The aim here is to find the biaxial strain in the (010) plane at which the minimum direct gap of Mg2ZnO3 (C2/m) reaches 3.65 eV, within 0.02 eV. Calculations with PBEsol in SIESTA provide the answer. Because runs can only be performed at -3, -2, -1 and 0 %, the question comes down to choosing among these settings.

At 0 %, the opening run comes out at 3.34 eV. Since the opening run was already at an extreme setting and fell short, the search could only move in one direction from there. It turned next to -2 %, which yields 3.57 eV. A linear estimate from the last two runs points to roughly -2.7 %, so the next run uses the nearest available setting, -3 %, and yields 3.66 eV. This result is close enough to the target of 3.65 eV, and the search stops.